Our target is a Young's modulus of 71.53 GPa, within 2.00 GPa, among 13 crystals that contain sulfur. The Young's modulus is calculated one crystal at a time with MACE-MPA-0 in MACE. The table lists the volume per atom of each candidate, as known from earlier calculations.

```
candidate   structure  volume per atom (Å³)
Cu2HgGeS4          P1                  20.8
NaPt2S3          R-3m                  21.0
Mn2HgSe2S        Imm2                  26.3
K2BaS2          P-3m1                  33.3
Mg2Mn4SeS5       P3m1                  23.5
VCuS2           P-3m1                  14.5
Zn5TeSeS3         R3m                  22.7
VSnS4            Imma                  21.6
Mg2BeSeS2        P3m1                  21.6
Zn3HgTeS3          Cm                  23.9
MgMnSeS           R3m                  19.5
CaOsS3           Pnma                  18.5
Sn2SeS           R-3m                  26.4
```

Among crystals that contain sulfur, a larger volume per atom mostly goes with a lower Young's modulus, according to earlier results. That helps us pick the next candidate. The first candidate, Zn5TeSeS3, comes out at 63.83 GPa. The value is too low. Going to a smaller volume per atom, the next candidate is NaPt2S3 at 21.0 Å³, giving 34.48 GPa. The result for NaPt2S3 moved away from the target, against the rule of thumb, so the volume per atom is not all that counts. We carry on with the search. Since the result is below the target, we pick VCuS2, with a smaller volume per atom of 14.5 Å³. Result: 70.19 GPa. So this is the crystal we wanted, and the search ends here.